Search for the share of Te replaced by Se that gives Pb2TeS (R-3m) a target band gap

At which share of Te replaced by Se does the band gap of Pb2TeS (R-3m) come to 0.90 eV, within 0.01 eV? Calculations with GLLB-SC, run in GPAW, are used to answer this. Prior to these calculations, all structures had been relaxed with PBEsol. Runs can be performed at the following settings only: 0, 33.3, 66.7 and 100 %.

The first run is made at 33.3 %. Result: 0.96 eV. Too high. Since one run does not show which way to go, 66.7 % is tried next and gives 0.89 eV. At 66.7 % the result, 0.89 eV, meets the target. The search stops here. Interpolation between runs puts exactly 0.90 eV at about 61.9 %.